The formation energy of Si3SnO8 (C2/m) as a function of share of Si replaced by Ge

The aim is to find, by calculation with PBEsol in VASP 6.6.1, the share of Si replaced by Ge for which the formation energy of Si3SnO8 (C2/m) equals -1.9752 eV/atom within 0.0400 eV/atom. Calculations are available at 0, 33.3, 66.7 and 100 % and at no other settings.

The first run, at 33.3 %, gives -2.2297 eV/atom. The value falls short of the target, but one run alone does not reveal which way the setting should change. A second run at 0 % gives -2.4684 eV/atom. Drawing a straight line through the two latest points, one expects the target at roughly 69 %. At 66.7 %, the nearest setting available, the calculation gives -1.9838 eV/atom. This lies within the tolerance of the target, and the search ends after three runs.